**A wanted shear modulus among crystals of space group P3m1: work so far**

The question is which of 16 crystals of space group P3m1 has a shear modulus of 58 GPa, within 3 GPa. I answer it by calculating the candidates one after another with SevenNet-l3i5 in SevenNet.

The table below gives the volume per atom of each candidate, as known from earlier calculations.

| candidate | volume per atom (Å³) |
|---|---|
| La5YO9 | 16.166 |
| Al3CuAg | 16.715 |
| Ti2Nb3VN6 | 10.181 |
| TiGeC2 | 12.782 |
| AlGa2Sb3 | 29.777 |
| LuScAl2O6 | 11.918 |
| MgZn2SeS2 | 22.317 |
| GaInAs2 | 26.781 |
| Mn2Cd2Te3Se | 25.416 |
| Zn5Cd3S8 | 22.390 |
| CdSnN2 | 16.444 |
| CrW3MoN5 | 10.100 |
| Al3AsPN | 17.938 |
| Hg4TeSe3 | 32.474 |
| In3AsPN | 23.641 |
| AlGa3In2P6 | 22.586 |

For crystals of space group P3m1, the shear modulus is mostly lower where the volume per atom is larger, according to earlier results. This guided my choice.

I started with Zn5Cd3S8. Its shear modulus comes out as 21 GPa. The value is below the target. I therefore chose Ti2Nb3VN6, with its smaller volume per atom of 10.181 Å³, and got 80 GPa. A straight line through the last two results puts the target at a volume per atom of about 14.734 Å³. Of the remaining candidates, La5YO9 comes nearest (16.166 Å³), and it gives 28 GPa. From a linear estimate over the last two runs, the volume per atom should be about 12.713 Å³. The closest remaining candidate is TiGeC2 at 12.782 Å³, which gives 58 GPa. I therefore ended the search here, since this is the crystal I set out to find.